Finding the strain along [1-100] under uniaxial stress that gives ZrHfSe2S2 (P-3m1) a chosen minimum direct gap

Using HSE06@PBE in GPAW 26.7.0, I searched for the strain along [1-100] under uniaxial stress at which ZrHfSe2S2 (P-3m1) has a minimum direct gap of 1.67 eV, with a tolerance of 0.01 eV. Before these calculations, the structures were relaxed using a different method, PBE+D3(BJ). The calculations were limited to the settings 0, +1, +2 and +3 %. Any answer therefore refers to one of these values rather than to a point in between.

A first run was made at 0 %, and the result is 1.74 eV. The first run used the setting at one end of the available range, and the value it gave was too high. This meant that only the settings on one side of it were left to try, so the next run used +1 %, which gave 1.67 eV. The result is within the tolerance of the target, so the search finished after two runs.